Finding the biaxial strain in the (001) plane that gives CoNi2Cu (C2/m) a set density

For CoNi2Cu (C2/m), we search for the biaxial strain in the (001) plane that brings the density to 9.111 g/cm³. A result within 0.020 g/cm³ counts as a match. The method is PET-OMat-S, and the program is UPET. Only the following settings are possible for the runs: -2, -1, 0, +1 and +2 %.

We begin with a run at 0 %. It gives 9.034 g/cm³.

It is known that stretching a crystal usually lowers its density. The current value is too low, so the next setting was -2 %. This run gave 9.216 g/cm³.

We draw a straight line through the last two results. It meets the target at about -0.8 %. So we run at -1 %, the closest available setting, and get 9.124 g/cm³.

This is within the tolerance of the target, so the search ends.